I wanted to know at which biaxial strain in the (11-20) plane the density of Sr6Li2SbAsO12 (R-3) reaches 5.292 g/cm³, within 0.010 g/cm³. I answered this with calculations using PBEsol in the unnamed plane-wave code. I can only run the calculation at the following settings: -1.6, -0.8, 0, +0.8 and +1.6 %.

The first run, at 0 %, gives 5.239 g/cm³.

So far the value is too low. Since stretching a crystal usually lowers its density, I moved to -0.8 %, which gives 5.296 g/cm³. The result meets the target of 5.292 g/cm³ within the tolerance, so the search ends after two runs.